Calculations with MACE-MPA-0 in MACE 0.3.16 are used to find the biaxial strain in the (11-20) plane that gives Al3B2As3P2 (R3m) a mean nearest-neighbour distance of 2.170 Å, with a tolerance of 0.002 Å. Runs are available at -3, -2, -1 and 0 % and at no intermediate or further settings.

The first calculation is done at 0 % and gives 2.206 Å.

So far the result is too high. From physics, stretching a crystal usually moves its atoms apart. Accordingly, −2 % was run next, and it gave 2.181 Å.

A straight line through the last two runs reaches the target at about −2.9 %. The nearest available setting is −3 %, which gives 2.170 Å.

Since this is close enough to 2.170 Å, the search is complete.